Task: among 10 crystals of three elements, find one with a minimum direct gap of 1.616 eV, within 0.100 eV. Each candidate is calculated separately with DD-RSH-CAM in VASP 6.6.1. The crystal structures were relaxed beforehand with r2SCAN, a different method from the one used for these values. Each candidate's mean atomic mass is given below. It does not need to be calculated:

| candidate | mean atomic mass (u) |
|---|---|
| Sr2CaTe3 (P-3m1) | 99.7 |
| CaMoO4 (I4_1/a) | 33.3 |
| BaMg2N2 (P-3m1) | 42.8 |
| ZnBeS2 (R3m) | 34.6 |
| Ba2SeS (R-3m) | 96.4 |
| Sr2SeS (R-3m) | 71.6 |
| Ca2SeS (P-4m2) | 47.8 |
| HfZnN2 (I4_1/amd) | 68.0 |
| HfIrSb (half-Heusler) | 164.2 |
| BaMg2Sb2 (P-3m1) | 85.9 |

Among crystals of three elements, earlier results show that a higher mean atomic mass mostly goes with a smaller minimum direct gap. We use this to choose the next candidate.

Starting with HfZnN2, the result is 2.794 eV. The result is too high, so the search moves to a higher mean atomic mass. For Sr2CaTe3, with 99.7 u, the value is 3.653 eV. The result for Sr2CaTe3 moved away from the target, against the rule of thumb, so mean atomic mass is not all that counts. The search goes on. Since the result is too high, we pick a crystal with a higher mean atomic mass, namely HfIrSb (164.2 u), and get 1.612 eV. The search among the candidates therefore ends with this crystal, whose result lies within the tolerance.